We sought the crystal among 12 crystals of space group C2/c whose band gap is 0.96 eV, within 0.20 eV. The band gap was calculated for one candidate at a time with r2SCAN in GPAW 26.7.0. For all candidates, the mean atomic mass is known in advance, as listed below.

| candidate | mean atomic mass (u) |
|---|---|
| CdSi2SnO6 | 38.3 |
| MgZnSi2O6 | 24.2 |
| HfPt2SnS8 | 78.7 |
| BaSe2 | 98.4 |
| Pd3Ir | 127.9 |
| HfNb3N4 | 64.2 |
| Hf4CN3 | 96.0 |
| CO2 | 14.7 |
| LiNbSe3 | 67.4 |
| AgSbS2 | 73.4 |
| LaNbO4 | 49.3 |
| BaSrZrHfO6 | 59.1 |

For crystals of space group C2/c, earlier results indicate that the band gap is mostly smaller where the mean atomic mass is higher. The choice of candidates follows this trend.

We started with Hf4CN3, which gave 0.00 eV. To raise the result, the next candidate needed a lower mean atomic mass. AgSbS2, with 73.4 u, gave 1.58 eV. Drawing a straight line through the last two results gives a mean atomic mass of about 82.3 u for the target. We chose HfPt2SnS8, at 78.7 u, and obtained 1.08 eV. It is therefore the crystal that was looked for. The search required three runs.